### Finding the right pressure for a chosen lattice parameter b in In3Cu3Ag4 (Amm2)

The aim is to find the pressure that gives In3Cu3Ag4 (Amm2) a lattice parameter b of 2.884 Å, within 0.006 Å. This is worked out with a series of calculations using PBEsol in SIESTA. Results can be obtained for 0, 5, 10 and 20 GPa and nothing in between.

The first run, at 10 GPa, gives 2.846 Å. The value so far is too low. Since pressure usually shortens the lattice parameters, the next setting to try is 0 GPa, which gives 2.923 Å. A straight line through the last two runs reaches the target at about 5.1 GPa. The nearest available setting is 5 GPa, which gives 2.880 Å. This is close enough to the target of 2.884 Å, and the search stops.

The following table gathers the runs from start to finish, in the order they were made.

| pressure (GPa) | b (Å) |
|---|---|
| 10 | 2.846 |
| 0 | 2.923 |
| 5 | 2.880 |